Which of 11 crystals of space group P31m has an effective electron mass of 0.100 mₑ, within 0.010 mₑ? We calculate the effective electron mass for one candidate at a time with PBEsol in VASP.

From earlier calculations, the band gap of every candidate is already known:

| candidate | band gap (eV) |
|---|---|
| Sc3Al2InN6 | 2.120 |
| Al9GaIn2N12 | 2.030 |
| Mg5Cd6HgTe6S6 | 0.444 |
| Si6SnC5 | 0.637 |
| BaSr5H3N3 | 1.860 |
| Al5InN6 | 3.012 |
| Sc3AlIn2N6 | 1.621 |
| Al6Sb2As3P | 1.021 |
| Zn6Te3Se2S | 0.397 |
| Al2In3BSb3P3 | 0.335 |
| SiSn5C6 | 1.486 |

The choice follows a trend in earlier results for crystals of space group P31m: where the band gap is larger, the effective electron mass is mostly larger as well.

1. The first candidate is Sc3Al2InN6, with an effective electron mass of 0.300 mₑ.
2. To bring the result down toward the target, we choose a smaller band gap: Al6Sb2As3P with 1.021 eV, giving 0.131 mₑ.
3. Joining the last two results by a straight line gives a band gap of roughly 0.819 eV. We take Si6SnC5 (0.637 eV), the nearest candidate left, and obtain 0.444 mₑ.
4. The result for Si6SnC5 increases the distance to the target, against expectation from its band gap. The search proceeds with other candidates. Since the value is too high, the next choice is Al2In3BSb3P3, with a smaller band gap of 0.335 eV. The calculation returns 0.096 mₑ.

This meets the target of 0.100 mₑ, and the search stops after four runs.